**Finding the number of layers that gives ZrHf2Se6 (P-31m) a target electron affinity**

At what number of layers does the electron affinity of ZrHf2Se6 (P-31m) come to 4.995 eV, within 0.005 eV? To find out, we ran r2SCAN+D3(BJ)-ATM calculations in the unnamed code at several settings. Only the settings 1, 2, 3 and 4 layers are available for runs, so the search is limited to these.

The search begins at 3 layers, where the value is 5.084 eV.

That is above the target. To see which way the value moves, we also ran at 1 layer and obtained 4.998 eV.

With that, the result sits within the tolerance of the target, and the search closes after two runs.